We searched for the pressure that brings the volume per atom of RuMoN2 (R-3m) to 9.76 Å³ within 0.01 Å³, using PET-OMat-S in UPET 0.3.1. No setting other than 0, 2, 4, 6 and 8 GPa can be run.

Starting at 8 GPa, we obtain 9.58 Å³.

With the value too low and given that pressure lowers the volume per atom, the search continues at 4 GPa: 9.70 Å³.

A linear estimate from the last two runs puts the target at about 2.0 GPa, so we run the closest setting, 2 GPa, and get 9.76 Å³.

This lies close enough to the target of 9.76 Å³, and the search is complete after three runs.